The task is to find the thickness of a film with (100) faces at which Zr4TiC5 (C2/m) has a density of states near the Fermi level of 1.0 states/eV per atom, within 0.1 states/eV per atom. I use PBE in Quantum ESPRESSO 7.5 for the calculations. You can choose among 4.7, 9.5, 14.2 and 19 Å, since these are the settings at which runs can be done.

I start at 9.5 Å and get 0.5 states/eV per atom.

This is too low, and one run does not tell me which way to go. So I make a second run at 4.7 Å, which gives 1.0 states/eV per atom.

That is close enough to 1.0 states/eV per atom, and the search ends.